We look among 9 crystals of space group R3 for an elastic constant C44 of 88.58 GPa within 3.00 GPa, calculating one candidate after another with r2SCAN+rVV10 in the unnamed code.

Known formation energies of the candidates, from earlier calculations:

| candidate | formation energy (eV/atom) |
|---|---|
| MgZnGe2O6 | -2.12 |
| YScAl2O6 | -3.51 |
| PbSb2O6 | -1.33 |
| YSc2AlO6 | -3.68 |
| MgZnSn2O6 | -2.09 |
| Hf3Te5Se | -1.07 |
| SnSb2O6 | -1.37 |
| Mo3Te5Se | -0.28 |
| MgHf2ZnO6 | -3.17 |

For crystals of space group R3, earlier results link a higher formation energy mostly to a lower elastic constant C44. The next candidate is picked accordingly.

For SnSb2O6, tried first, the elastic constant C44 comes out at 24.01 GPa.

The result is too low. YSc2AlO6, with the lower formation energy of -3.68 eV/atom, follows and gives 87.31 GPa.

So this crystal is the one sought.